# Finding the biaxial strain in the (001) plane that gives TiTaN2 (P4/mmm) its wanted volume per atom

Calculations with PET-OMat-S in UPET tell us at which biaxial strain in the (001) plane the volume per atom of TiTaN2 (P4/mmm) equals 10.721 Å³ within 0.020 Å³. Only the settings 0, +1, +2 and +3 % are available for a run, and the search stays within them.

The first run, at 0 %, gives 10.258 Å³. At this point the value is too low. The next run uses +2 %, because stretching a crystal usually gives it more volume, and it gives 10.566 Å³.

The last two runs, joined by a straight line, point to about +3.0 %. At +3 %, the nearest available setting, we find 10.726 Å³. This lies within the tolerance, so the search stops after three runs.